### Finding the biaxial strain in its plane that gives HgSiSeC (single layer) the wanted film height

We want the biaxial strain in its plane at which HgSiSeC (single layer) has a film height of 3.053 Å, within 0.009 Å. The calculations for this are done with PET-OMAD-S in UPET 0.3.1. For this question, the runs are limited to 0, +1.5, +3 and +6 %. Other settings cannot be computed here.

We start at 0 % and get 3.233 Å.

Here is what we know so far: the first run used the end of the range, and its value is too high. The remaining settings all lie on one side of it. Trying +1.5 % next, we get 3.186 Å.

If we draw a straight line through the last two results, it hits the target at about +5.7 %. We run the nearest available setting, +6 %, and get 3.052 Å.

So the answer is +6 %, where the value is 3.052 Å. That took three runs in all.